Finding the pressure that gives Pb2SeS (R-3m) a chosen maximum zone-centre phonon frequency without LO shift

For Pb2SeS (R-3m), what pressure gives a maximum zone-centre phonon frequency without LO shift of 196.7 cm⁻¹ within 1.0 cm⁻¹? Calculations with PET-OMat-S, done in UPET 0.3.1, will tell us. Only a fixed set of settings is available for the runs, namely 0, 1.5, 3 and 4.5 GPa.

We begin at 0 GPa and obtain 182.3 cm⁻¹.

We started at the edge of the range of settings. That result was too low, which left only the settings on one side as candidates. Of these, 1.5 GPa came next, with a result of 189.5 cm⁻¹.

Drawing a straight line through the last two results, we expect the target near 3.0 GPa. We take the closest setting we can, 3 GPa, and get 196.1 cm⁻¹.

This meets the target within the tolerance, and the search stops here. All together, three runs were made.